We want to find the biaxial strain in the (110) plane at which InSnO4 (I-4m2) has a volume per atom of 14.28 Å³, within 0.02 Å³. To find it, we use calculations with r2SCAN, carried out in VASP. Calculations are available only at the following settings: -3.6, -2.4, -1.2 and 0 %.

We start at −3.6 % and obtain 14.05 Å³. The value so far is too low. Since stretching a crystal usually gives it more volume, the next setting should lie on the side this indicates, so we try −1.2 %. It gives 14.29 Å³. That is close enough to 14.28 Å³, and the search stops after two runs. An interpolation between the runs places a value of exactly 14.28 Å³ at roughly −1.30 %.